The minimum direct gap of HgI (I4/mmm) should come to 1.45 eV, within 0.01 eV. The question is which pressure achieves this. Runs with rev-vdW-DF2 in Quantum ESPRESSO 7.5 are used to find out. Only 0, 1, 2 and 3 GPa can be used. Other settings are not available for runs.

First run: at 0 GPa, the value is 1.68 eV.

The first run used the setting at one end of the range. Its value was too high. Only settings on one side remain. The next run uses 1 GPa. It gives 1.57 eV.

A straight line through the last two runs reaches the target at about 2.1 GPa. The nearest available setting is 2 GPa. It gives 1.50 eV.

A linear estimate from the last two runs points to about 2.7 GPa. The closest setting that can be used is 3 GPa. The result there is 1.45 eV.

The result meets the target of 1.45 eV within the tolerance. The search stops after four runs.